**Which of the crystals that contain beryllium has the wanted effective electron mass**

Which of 10 crystals that contain beryllium has an effective electron mass of 0.404 mₑ, within 0.020 mₑ? To find out, the effective electron mass is calculated with PBE in the unnamed code for one candidate at a time.

As a starting point, earlier calculations supply the band gap of each candidate, summarised below.

```
candidate            band gap (eV)
BeAlGaO4 (P2_1/m)              3.4
MgBe3O4 (P3m1)                 4.7
Be3HgO4 (Amm2)                 1.2
Zn3Be2Te3SeS (Pm)              0.6
Be3CoO4 (I-42m)                0.8
Be3HgO4 (I-42m)                1.6
ZnBe3Te2S2 (R3m)               1.7
Zn6Be4Te6Se3S (Pm)             0.8
ZnBe2Cd3Se5S (P3m1)            0.7
ZnBeTeSe (P3m1)                1.3
```

To guide the choice, we rely on earlier results for crystals that contain beryllium: in these, a larger band gap is mostly found together with a larger effective electron mass.

Our first calculation is for ZnBe2Cd3Se5S, and the result is 0.123 mₑ.

To raise the value, the next candidate is ZnBe3Te2S2, with a larger band gap, namely 1.7 eV. Its result is 0.260 mₑ.

Too low. Following the rule of thumb, we move to a larger band gap and calculate BeAlGaO4 (3.4 eV), which gives 0.413 mₑ.

This is close enough to the target of 0.404 mₑ, so this is the crystal we set out to find.